**Tuning the mean nearest-neighbour distance of Sr2HfTiO6 (P4/mmm) through the strain along [001] under uniaxial stress**

The question was which strain along [001] under uniaxial stress brings the mean nearest-neighbour distance of Sr2HfTiO6 (P4/mmm) to 2.1439 Å, give or take 0.0004 Å. I answered it with MACE-MPA-0+D3(BJ) runs in MACE 0.3.16. Keep in mind that the settings are limited to -1.2, 0, +1.2 and +2.4 %.

The starting point was 0 %, which gave 2.1484 Å.

The value is too high. From physics, stretching a crystal usually moves its atoms apart. So the next run uses −1.2 %. The result is 2.1439 Å. This lies within the tolerance of the target. The search took two runs.